We wish to know the biaxial strain in the (001) plane at which the volume per atom of Li4NF (I4_1/a) comes to 9.406 Å³, give or take 0.040 Å³. Calculations with PBEsol, carried out in VASP, will settle the question. Runs are available at -2.4, -1.2, 0, +1.2 and +2.4 % only, so the answer must be sought among these settings.

We begin at 0 % and obtain 9.591 Å³.

As the current value is too high and stretching a crystal usually gives it more volume, the search moves to -1.2 %. This gives 9.407 Å³. The value is now close enough to 9.406 Å³, and no further runs are needed.